The question addressed here is which of 10 crystals of space group P4/mmm that contain nitrogen reaches an elastic constant C44 of 106.67 GPa, allowing a deviation of 3.00 GPa. Candidates were calculated singly with MACE-MPA-0 in MACE 0.3.16.

For each candidate, the formation energy has already been calculated. These values are collected below.

| candidate | formation energy (eV/atom) |
|---|---|
| Y2PN | -1.33 |
| Mn6Zn2BN | -0.15 |
| Sc2PN | -1.29 |
| La2PN | -1.22 |
| LiAu2N | 0.21 |
| MnFe3N | -0.10 |
| ZrVN2 | -1.30 |
| ZrHf5N6 | -1.80 |
| ZrHf2TiC2N2 | -1.40 |
| ZrTiN2 | -1.68 |

The selection is guided by earlier results for crystals of space group P4/mmm that contain nitrogen: in these, a higher formation energy mostly goes with a lower elastic constant C44. Starting with LiAu2N, the result is 14.73 GPa. As the result falls short of the target, the search moves to a lower formation energy. The next candidate, Y2PN (-1.33 eV/atom), yields 63.51 GPa. To raise the result, a candidate with a lower formation energy is needed. ZrHf5N6, at -1.80 eV/atom, gives 104.67 GPa. The result falls within the tolerance, so this crystal is the one that was looked for, and the search ends after three runs.